## Selecting from crystals of space group P3m1 by bulk modulus

With PET-OMat-S in UPET, the bulk modulus of 9 crystals of space group P3m1 is calculated in turn to find one within 5.00 GPa of 104.34 GPa.

The mean nearest-neighbour distance of the candidates, taken from earlier calculations, is listed below.

\begin{tabular}{lr}
\hline
candidate & mean nearest-neighbour distance (Å) \\
\hline
Al2GaAs2N & 2.2033 \\
ScIn4SbAs5N & 2.5568 \\
Mg4Se3S & 2.5420 \\
Al3In3PN5 & 2.0627 \\
AlB2PN2 & 1.6565 \\
Mn2Fe3Co & 2.4071 \\
Zn5CoO6 & 2.0028 \\
B6Sb5As & 2.2293 \\
AlGaFeF9 & 1.8634 \\
\hline
\end{tabular}

For crystals of space group P3m1, earlier results link a larger mean nearest-neighbour distance to lower values of bulk modulus in most cases, which guides the choice of candidate. For ScIn4SbAs5N, the first candidate, the bulk modulus is 45.91 GPa. Too low. Moving to a smaller mean nearest-neighbour distance, the next candidate is Al2GaAs2N (2.2033 Å), which yields 75.39 GPa. Linear estimate from the last two results: a mean nearest-neighbour distance of about 1.8562 Å. Next is AlGaFeF9, nearest at 1.8634 Å, giving 107.84 GPa. This crystal is the one looked for, found after three runs.